Finding the shear strain between [100] and [010] at which GaInN2 (Cm) reaches a wanted minimum direct gap

Using Quantum ESPRESSO 7.5 with revPBE, we search for the shear strain between [100] and [010] at which the minimum direct gap of GaInN2 (Cm) equals 0.44 eV, allowing 0.01 eV. Before the calculations, the structures were relaxed using PBEsol. Runs can be performed at 0, +1.8, +3.6 and +5.4 %, but not at any intermediate setting.

The first calculation, at 0 %, yields 0.57 eV.
Starting from an extreme setting, the first result came out too high. This leaves the settings on one side only, and the next run, with +3.6 %, yields 0.49 eV.
By a linear estimate the target lies near +5.9 %. The nearest setting we can use is +5.4 %, which gives 0.45 eV.
The result falls within the tolerance, and no further runs are needed.

The table below lists all runs described above, in the order in which they were made.

| strain (%) | minimum direct gap (eV) |
|---|---|
| 0 | 0.57 |
| 3.6 | 0.49 |
| 5.4 | 0.45 |